Band gap of ZrSi2O6 (C222) as a function of biaxial strain in the (010) plane

This search uses PBE in VASP to find out at which biaxial strain in the (010) plane the band gap of ZrSi2O6 (C222) comes to 4.853 eV, within 0.020 eV. Runs can be done only at 0, +1.5, +3 and +4.5 %, and at no other settings.

The first run, at 0 %, gives 5.047 eV.

Run one used an extreme setting, and its value was too high. That leaves settings on one side only, and +1.5 % comes next, giving 4.994 eV.

Using a straight line through the two latest runs, the estimate is about +5.5 %. The nearest setting available is +4.5 %. Result: 4.672 eV.

Drawing a straight line through the last two results puts the target near +2.8 %. We run the nearest available setting, +3 %, and get 4.859 eV.

This is close enough to 4.853 eV, and the search ends.

Below is a summary of all runs, in the same order in which they were carried out.

\begin{tabular}{lr}
\hline
strain (\%) & band gap (eV) \\
\hline
0 & 5.047 \\
1.5 & 4.994 \\
4.5 & 4.672 \\
3 & 4.859 \\
\hline
\end{tabular}